## ScTaGe4 (F222): reaching a target lattice parameter b by varying the share of Ge replaced by Pb

Target: a lattice parameter b of 9.59 Å for ScTaGe4 (F222), within 0.05 Å. The share of Ge replaced by Pb is varied. Runs use PET-OMAD-S in UPET 0.3.1. Runs are available only at 0, 25, 50, 75 and 100 %.

At 50 %, the first run gives 9.23 Å. This is below the target. To find the direction, a second run is made at 100 %. It gives 9.71 Å. The target lies between the results at 50 % and 100 %. So the next run is at 75 %, between them. It gives 9.56 Å. This is within the tolerance. The search ends.

The table below gives every run described above, in order.

\begin{tabular}{lr}
\hline
share replaced (\%) & b (Å) \\
\hline
50 & 9.23 \\
100 & 9.71 \\
75 & 9.56 \\
\hline
\end{tabular}